Among 12 crystals that contain hafnium, we look for one with an effective hole mass within 0.1 mₑ of 1.1 mₑ. Calculations with LDA in VASP are run for one candidate at a time.

From earlier calculations we know the band gap of each candidate. These values are collected below.

| candidate | band gap (eV) |
|---|---|
| CaLa2HfO6 (P2_1/c) | 4.381 |
| Hf5GeN8 (I-4) | 1.608 |
| Zr2HfTiO8 (P1) | 2.832 |
| BaCaHf2O6 (Fm-3m) | 3.526 |
| Zr3HfTe2S2O4 (P1) | 1.379 |
| Hf2AgIrSn2 (R3m) | 0.782 |
| Sr2HfTiO6 (P4/m) | 2.407 |
| HfSeS (P3m1) | 0.310 |
| Hf2TeSO2 (P2_1) | 1.683 |
| Hf2SiSnO8 (Immm) | 2.096 |
| ZrHf3O8 (P2/m) | 3.736 |
| Sr2ZrHfS5O (Cm) | 0.458 |

For crystals that contain hafnium, earlier results show that band gap and effective hole mass mostly rise together: a larger band gap usually means a larger effective hole mass. The choice follows from this.

1. The search starts with ZrHf3O8, which gives 1.9 mₑ.
2. Too high. A smaller band gap should help, so the next candidate is Sr2HfTiO6, with a band gap of 2.407 eV. It gives 1.2 mₑ.

No further crystals need to be checked, since this one is within the tolerance of the target.